### In-plane stress of ZnCd2Hg3Te3S3 (Cm) as a function of biaxial strain in the (001) plane

Calculations with Stillinger-Weber, carried out in LAMMPS, are used to find the biaxial strain in the (001) plane that brings the in-plane stress of ZnCd2Hg3Te3S3 (Cm) to −0.86 GPa, within 0.10 GPa. Of all possible settings, only -1, -0.5, +0.5 and +1 % are covered by calculations.

Starting at −0.5 % yields −0.56 GPa. At this point the value is too high. From physics, more stretching needs more tensile stress, so −1 % comes next, with a result of −1.08 GPa. Between −1 % and −0.5 %, which are neighbours among the available settings, the result passes through −0.86 GPa, yet neither run lands within the tolerance. The search ends with −1 % as the closest, at −1.08 GPa. Interpolating linearly gives about −0.79 %.